Here we search for the biaxial strain in the (111) plane that gives MnAu (CsCl type) a density of 12.402 g/cm³, within 0.050 g/cm³, using PBE in GPAW 26.7.0. Only the settings -3, -1.5, 0, +1.5 and +3 % are available for runs.

The first run, at 0 %, gives 12.707 g/cm³. So far the result is too high. We know that stretching a crystal usually lowers its density, so we move to +3 % and get 12.159 g/cm³. A linear estimate from the last two runs points to about +1.7 %, so we run at +1.5 %, the closest setting, and get 12.434 g/cm³. The result is within the tolerance, so no more runs are needed. The search took three runs.